Choosing from crystals that contain nitrogen on the basis of effective hole mass

This entry seeks a crystal with an effective hole mass of 0.330 mₑ, within 0.030 mₑ, among 11 crystals that contain nitrogen. Each candidate is calculated in turn with r2SCAN, using VASP 6.6.1.

For each candidate, the band gap has already been calculated. The values are as follows.

```
candidate          band gap (eV)
YScInN3 (Cm)                1.42
YScBN3 (Imm2)               1.10
YScGaN3 (Pm)                1.41
Y3Sc3AlN7 (Cm)              0.67
Al5As2P2N (R3m)             0.41
YSc4BN6 (P3m1)              1.11
MgZn3W4N8 (C2/m)            0.60
Sc2AlGa2N5 (C2/m)           1.66
Al5BN6 (P3m1)               4.69
GdInN2 (R-3m)               1.52
Al2GaIn5N8 (Cm)             0.92
```

For crystals that contain nitrogen, earlier calculations indicate that the effective hole mass is mostly larger where the band gap is larger. The selection of candidates follows this trend. Starting with Al5BN6, one obtains 0.810 mₑ. With the result above the target, Sc2AlGa2N5 follows, having a band gap of 1.66 eV, which is smaller. Its result is 0.595 mₑ. The value lies above the target, so YSc4BN6, whose band gap of 1.11 eV is smaller, is calculated next, giving 2.809 mₑ. The result for YSc4BN6 moved away from the target, against the rule of thumb, so the band gap evidently does not decide the matter alone. With the result above the target, Al5As2P2N follows, having a band gap of 0.41 eV, which is smaller. Its result is 0.334 mₑ. That result is within the tolerance, and this crystal is therefore the one sought.